### Selecting one of the point defects in crystals that contain gallium by its defect formation energy

Which of 11 point defects in crystals that contain gallium has a defect formation energy of 5.0 eV, within 0.2 eV? To answer this, we calculate the defect formation energy of one candidate after another with r2SCAN+D3(BJ)-ATM in the unnamed plane-wave code.

The maximum shift of a host atom of each candidate is known from earlier calculations and is listed in the following table.

```
candidate,crystal structure,defect,max. shift of a host atom (Å)
Ga3InSeS3,P3m1,"In-on-Ga antisite (site 1 of 3), cell of 32 atoms",0.2
AlGa2InO6,R3,"In-on-Al antisite, cell of 40 atoms",0.2
Al3Ga3Sb5As,Cm,"As-on-Sb antisite (site 3 of 5), cell of 24 atoms",0.1
Hf3GaC,Cmcm,"Hf interstitial, cell of 31 atoms",0.8
Ga3InSb3As,Amm2,"Ga vacancy (next to 2 As and 2 Sb), cell of 31 atoms",0.3
ScGaCu2O4,P-3m1,"Ga vacancy, cell of 31 atoms",0.2
GaInAs2,R3m,"As-on-In antisite, cell of 28 atoms",0.1
MgGa2GeN4,I-4,"Ge-on-Ga antisite (site 1 of 2), cell of 40 atoms",0.1
Ga8Se5S3,P3m1,"S vacancy (site 1 of 3), cell of 47 atoms",0.2
AlGaB4N6,Cm,"N vacancy (site 4 of 6), cell of 35 atoms",0.6
Sc2GaInO6,Cm,"Ga-on-Sc antisite (site 2 of 2), cell of 30 atoms",0.3
```

Since earlier results for point defects in crystals that contain gallium show that a larger maximum shift of a host atom mostly accompanies a higher defect formation energy, we let the maximum shift of a host atom guide the choice.

1. The search starts at the Ga-on-Sc antisite in Sc2GaInO6, whose calculated defect formation energy is 4.5 eV.
2. This is too low, so a crystal with a larger maximum shift of a host atom is taken next: the N vacancy in AlGaB4N6, with a maximum shift of a host atom of 0.6 Å. It gives 5.0 eV.

This crystal is therefore the one sought, and the search ends here.